Which of 9 cobalt-doped crystals has a substitution energy of −0.23 eV, to within 0.05 eV, is determined by calculating one candidate after another with PBEsol in VASP. The candidates are listed below together with their distance to the site's neighbours, taken from earlier calculations.

```
candidate  crystal structure                      defect  mean distance to neighbours (Å)
Si3Sn2C                 P3m1  Co-doped, cell of 24 atoms                           2.3559
FeSe2                   Pnnm  Co-doped, cell of 24 atoms                           2.3602
Al2Cu              CdI2 type  Co-doped, cell of 27 atoms                           2.6568
SrCaOsH6               F-43m  Co-doped, cell of 36 atoms                           1.5832
MnAl6                   Cmcm  Co-doped, cell of 28 atoms                           2.5353
AuPt3             Cu3Au type  Co-doped, cell of 32 atoms                           2.7318
NiPd                 WC type  Co-doped, cell of 36 atoms                           2.6099
BiFeO3                   R3c  Co-doped, cell of 30 atoms                           2.0158
Al4CuRu                 I422  Co-doped, cell of 24 atoms                           2.4821
```

Among cobalt-doped crystals, earlier results indicate that the substitution energy is mostly lower where the distance to the site's neighbours is larger. This trend was used in selecting candidates.

The search is started with Co-doped SrCaOsH6, which gives 0.90 eV.

As the value exceeds the target, a candidate with a larger distance to the site's neighbours is chosen, namely Co-doped Si3Sn2C (2.3559 Å), which yields 0.68 eV.

This result is too high, so a crystal with a larger distance to the site's neighbours is taken next: Co-doped AuPt3, with a distance to the site's neighbours of 2.7318 Å. It gives −0.23 eV.

This is within the tolerance of the target, −0.23 eV, and this crystal is therefore identified as the one sought. The search ended after three runs.